The task is to find which of 11 crystals of space group Pmc2_1 that contain germanium has a lattice parameter c of 6.37 Å, within 0.04 Å. The lattice parameter c is computed with PET-OMat-S in UPET 0.3.1, one candidate at a time. The table below gives the known mean atomic mass of each candidate.

| candidate | mean atomic mass (u) |
|---|---|
| SiGeSn2N4 | 49.27 |
| Pd2SiGe | 78.39 |
| VMoGe4 | 72.90 |
| Ni2SiGe | 54.53 |
| CoAgSiGe | 66.88 |
| Pt2SiGe | 122.72 |
| ZrCoGe2 | 73.85 |
| GaIr2Ge | 131.70 |
| NiRuGe2 | 76.26 |
| Hf2SiGe | 114.42 |
| ZrPdGe2 | 85.73 |

Earlier results for crystals of space group Pmc2_1 that contain germanium show that those with a higher mean atomic mass mostly have a larger lattice parameter c. We use this to guide the choice of the next candidate. Starting with Hf2SiGe, we obtain 6.98 Å. Since the value is too high, the next choice is ZrPdGe2, whose mean atomic mass of 85.73 u is lower. It yields 6.36 Å. That meets the requirement, and this crystal is the one the search was after. The search took two runs.